**A search for a target minimum direct gap of BaSn2PbO6 (Amm2) by adjusting the biaxial strain in the (001) plane**

Calculations with PBE in VASP are used to find the biaxial strain in the (001) plane at which BaSn2PbO6 (Amm2) has a minimum direct gap of 1.167 eV, to within 0.020 eV. The choice is limited to 0, +1, +2 and +3 %, because runs were possible only at these settings.

Starting at +3 % gives a value of 0.867 eV. With the first run at the limit of the range and its value too low, only the settings on the far side were left to try. +2 % came next and gave 1.006 eV. The last two runs give a linear estimate of about +0.8 %. The nearest setting to this is +1 %, where the result is 1.173 eV. The result lies close enough to 1.167 eV to count as a match, and the search stopped here.